# Search over strain along [100] under uniaxial stress for a target density of Pt8Si5Ge3 (Pm)

At which strain along [100] under uniaxial stress does the density of Pt8Si5Ge3 (Pm) come to 12.440 g/cm³, within 0.005 g/cm³? Runs with PBE in the unnamed code were made to find out. Only the settings -1, 0, +1 and +2 % were available for the runs.

The search began at 0 %, which gave 12.475 g/cm³.
The result up to this point was too high, and stretching a crystal usually lowers its density. The search therefore went on with +1 %, which gave 12.439 g/cm³.
The value lay within the tolerance, which ended the search.